## Finding a crystal with a chosen mean nearest-neighbour distance among crystals that contain phosphorus

The mean nearest-neighbour distance should be 2.421 Å, within 0.020 Å. Candidates: 11 crystals that contain phosphorus, calculated in turn with PET-OMAD-S in UPET 0.3.1. Known mean atomic mass of each candidate:

```
candidate           mean atomic mass (u)
Al2Ga2AsP3 (Pm)                    45.16
Li3Ag3AsP (P3m1)                   56.29
Ga3InP4 (P-4m2)                    55.99
Al6As2PN3 (P31m)                   32.06
Y2InP3 (P-6m2)                     64.26
NbVPC (R3m)                        46.71
Li3PO4 (Pmn2_1)                    14.47
NbP (P6_3/mmc)                     61.94
AlIn2Sb2P (I-4m2)                  88.52
Al7InSb3As2P3 (Pm)                 56.98
AlInSbP (R3m)                      73.63
```

Earlier results for crystals that contain phosphorus show that those with a higher mean atomic mass mostly have a larger mean nearest-neighbour distance. This guides the choice of the next candidate. The search starts at Y2InP3, which gives a mean nearest-neighbour distance of 2.793 Å. Too high. Al2Ga2AsP3, whose mean atomic mass is 45.16 u, is lower in mean atomic mass and gives 2.372 Å. A linear estimate puts the target at a mean atomic mass of about 47.38 u. NbVPC comes nearest with 46.71 u and yields 2.194 Å. The result for NbVPC moved away from the target, against the rule of thumb. Mean atomic mass is not all that counts. The search continues. To bring the value up, NbP is chosen for its higher mean atomic mass (61.94 u). Result: 2.431 Å. This crystal meets the target within the tolerance. The search stops here.